### Searching among crystals that contain barium for a prescribed volume per atom

We search 8 crystals that contain barium for one with a volume per atom of 15.865 Å³ to within 0.800 Å³, computing each candidate in turn with PBE+D3(BJ) in SIESTA.

The table lists each candidate with its known mean atomic mass.

| candidate | mean atomic mass (u) |
|---|---|
| Ba2AgIO6 (Fm-3m) | 60.5 |
| Ba4Sb2O (I4/mmm) | 115.5 |
| BaLiP (P-62m) | 58.4 |
| Ba2AgSb (Heusler) | 126.1 |
| KBa2Na3Sn2O8 (P1) | 46.8 |
| K2BaSnO4 (C2/m) | 49.8 |
| BaBiBrO2 (I4mm) | 91.6 |
| BaLiTeF (P4/nmm) | 72.7 |

Earlier results for crystals that contain barium show that a higher mean atomic mass mostly goes with a larger volume per atom, which guides the choice of candidates.

1. The first candidate is BaLiTeF, with a volume per atom of 24.165 Å³.
2. This is too high, so a crystal with a lower mean atomic mass follows: KBa2Na3Sn2O8, with 46.8 u. It gives 16.099 Å³.

This crystal meets the target of 15.865 Å³ within the tolerance, so the search stops here.